Among 12 crystals that contain zinc, one with a formation energy of −1.1447 eV/atom (tolerance 0.0700 eV/atom) is sought. The formation energy is calculated candidate by candidate using r2SCAN in VASP. The volume per atom of each candidate, known from earlier calculations, is listed below.

```
candidate            volume per atom (Å³)
Mg2ZnCdSe2S2 (Cm)                   19.38
ZrZnO3 (I4/mcm)                     12.45
MgZn2S3 (R3m)                       20.54
ZnCr4CoO8 (F-43m)                   10.41
Zn5Cd3S8 (P3m1)                     21.66
ZnInBiTe (R3m)                      33.71
Zn2CdTeSe2 (P3m1)                   26.60
MgZnCdTe3 (P3m1)                    32.50
Zn6Te4SeS (P3)                      25.93
Cs2ZnPbBr6 (P4/mmm)                 36.25
Zn4Hg2SeS5 (P3m1)                   22.09
Zn2BeHg3S6 (Cm)                     21.73
```

Earlier results for crystals that contain zinc show that those with a larger volume per atom mostly have a higher formation energy, which guides the choice of candidate.

1. The first calculation, for MgZnCdTe3, gives a formation energy of −0.7093 eV/atom.
2. The result exceeds the target, so a crystal with a smaller volume per atom is needed. Zn2CdTeSe2, with 26.60 Å³, gives −0.6603 eV/atom.
3. Zn2CdTeSe2 goes against the expected trend, moving the result away from the target. Other factors besides the volume per atom must matter. As the result is too high, the search moves to a smaller volume per atom, choosing MgZn2S3 (20.54 Å³). This gives −1.1927 eV/atom.

That matches the target of −1.1447 eV/atom, and the search stops after three runs.